The shear modulus of crystals of space group P6/mmm: a search for a given value

Calculations with PET-OMAD-S in UPET 0.3.1 were made, one candidate at a time, to find which of 13 crystals of space group P6/mmm reached a shear modulus of 97 GPa, within 7 GPa.

Before the search, the formation energy of every candidate was available from earlier work, and these values were tabulated as follows.

| candidate | formation energy (eV/atom) |
|---|---|
| SrZn2Cu3 | -0.1322 |
| Mg3ScB8 | -0.3163 |
| ScNbB4 | -0.9184 |
| Mg3TiB8 | -0.3377 |
| BaSi2 | -0.3916 |
| CaZn5 | -0.2479 |
| TiB2 | -1.1283 |
| LaCu5 | -0.0634 |
| KYAg10 | -0.0206 |
| NbMoB4 | -0.5485 |
| ScBe5 | -0.2021 |
| LiPt5 | -0.0734 |
| HfB2 | -1.0472 |

In selecting candidates, I relied on the trend found earlier for crystals of space group P6/mmm: those with a higher formation energy mostly showed a lower shear modulus.

Starting with NbMoB4, the shear modulus was found to be 176 GPa. To bring the value down, the search moved to a higher formation energy: ScBe5, with -0.2021 eV/atom, gave 97 GPa. It was thus the crystal the search had aimed at, and no further candidates were examined.